I wanted to find the biaxial strain in the (001) plane at which the density of Si5C (P2/m) reaches 2.56 g/cm³, within 0.01 g/cm³, using r2SCAN calculations in VASP. In this setup, runs are possible only at -2.25, -1.5, -0.75 and 0 %.

I began with a run at -0.75 %, which gave 2.59 g/cm³.
At this point the result is too high. I know that stretching a crystal usually lowers its density, so the next setting to try is 0 %. It gave 2.56 g/cm³.
The result lies within the tolerance of the target, so no further runs are needed.